Selecting films that contain oxygen by their ionisation energy: a worked example

The question is which of 9 films that contain oxygen reaches an ionisation energy of 4.871 eV, to within 0.100 eV. Each candidate is calculated separately with PBEsol+D3, using GPAW 26.7.0. The structures used here are not relaxed with the same method. They were relaxed earlier with PBEsol.

From earlier calculations, the band gap of every candidate is already known:

| candidate | crystal structure | film | band gap (eV) |
|---|---|---|---|
| ZnO(10-10) | – | 8 Å, O at the surface | 0.98 |
| Cu4SeO(110) | P-43m | 6.6 Å | 0.55 |
| SnSiO4(010) | P2_1/c | 4.6 Å | 2.09 |
| BeO(11-20) | wurtzite | 4.0 Å | 5.95 |
| SnO2(100) | P4_2/mnm | 11.9 Å | 1.30 |
| GaInO3(100) | C2/m | 19.1 Å | 1.61 |
| Bi2SeO2(101) | I4/mmm | 11.1 Å | 1.27 |
| SiO2(0001) | P3_221 | 5.5 Å | 3.70 |
| Na2ZnGeO4(110) | C222_1 | 10.9 Å | 2.68 |

For films that contain oxygen, earlier results give a useful rule: when the band gap is larger, the ionisation energy is mostly higher too. The choice below follows this rule. Starting with SiO2(0001), we obtain 8.043 eV. Too high. Following the rule of thumb, we pick Cu4SeO(110), with a smaller band gap of 0.55 eV. The result is 4.903 eV. The result lies within the tolerance around the target, which makes this crystal the answer to the search.